The pressure is adjusted until the density of BiOF (P4/nmm) lies within 0.04 g/cm³ of 9.22 g/cm³. Each run uses PBEsol as implemented in the unnamed plane-wave code. The available runs cover the settings -2, -1, 0, 3, 7, 15, 30, 50, 75 and 100 GPa. No other setting can be run.

The initial setting is 0 GPa. It gives 9.42 g/cm³. The last result was too high. The correction follows from the fact that pressure raises the density. The next run was made at -2 GPa. This gave 9.22 g/cm³. With 9.22 g/cm³ at -2 GPa, the target is reached. This took two runs.